## Selection from crystals of three elements by longitudinal speed of sound

From 11 crystals of three elements, a crystal with a longitudinal speed of sound of 4.149 km/s, within 0.100 km/s, is to be found. Candidates are calculated singly with PET-OMat-S in UPET. The volume per atom of each candidate is known from earlier calculations and is listed below.

| candidate | structure | volume per atom (Å³) |
|---|---|---|
| Sn5Te3Se2 | R-3m | 30.714 |
| VPt2Si3 | Pmc2_1 | 14.547 |
| NbPt2Mo5 | P-4m2 | 15.986 |
| Mg3Cu3As4 | P-43m | 20.270 |
| Si3Ge8C | Pm | 20.521 |
| SrRhGe3 | I4mm | 20.643 |
| WPN | P3m1 | 12.499 |
| Fe2PdRu | Pmmm | 13.128 |
| Mg3CdO4 | Cm | 13.328 |
| LiLaNi | P-62m | 20.424 |
| Mg3Te2Se | C222 | 28.122 |

Earlier results for crystals of three elements show that those with a larger volume per atom mostly have a lower longitudinal speed of sound. This is used to guide the choice of candidates.

For Sn5Te3Se2, the first candidate, the longitudinal speed of sound comes out as 3.321 km/s. The result is too low. Mg3Te2Se, whose volume per atom is smaller at 28.122 Å³, follows and gives 3.995 km/s. Since the value is too low, SrRhGe3 is calculated next for its smaller volume per atom of 20.643 Å³. The result is 4.170 km/s. This matches 4.149 km/s within the tolerance, so the search is concluded with this crystal.